Calculations with r2SCAN in GPAW 26.7.0 are used to find the biaxial strain in its plane that brings the mean nearest-neighbour distance of BiTeI (single layer) to 3.133 Å within 0.001 Å. Only the following settings can be evaluated: -0.75, 0, +0.75 and +1.5 %.

The first run, at 0 %, gives 3.125 Å.

With the result too low, the next setting is chosen on the side indicated by physics: stretching a crystal usually moves its atoms apart. The run at +1.5 % returns 3.137 Å.

A straight line through the last two runs reaches the target at about +1.00 %. The nearest available setting is +0.75 %, which gives 3.131 Å.

No setting is found. The target of 3.133 Å falls between the results of +0.75 % and +1.5 %, which are adjacent settings, and neither is within the tolerance. The result for +0.75 %, 3.131 Å, is the closer of the two. Linear interpolation gives about +1.00 % as the setting that would meet the target.